### Density of BaMg2Bi2 (P-3m1) as a function of biaxial strain in the (0001) plane

PBE calculations with VASP locate the biaxial strain in the (0001) plane giving BaMg2Bi2 (P-3m1) a density of 5.97 g/cm³ (tolerance 0.02 g/cm³). Calculations are available only at -3, -1.5, 0, +1.5 and +3 %.

The first run, at +1.5 %, gives 5.62 g/cm³. The current value is too low, and stretching a crystal usually lowers its density. The search therefore moves to 0 %, with 5.73 g/cm³.

A straight line through the last two runs reaches the target at about −3.3 %. The nearest available setting, −3 %, gives 5.98 g/cm³. This satisfies the tolerance, and the search is complete after three runs.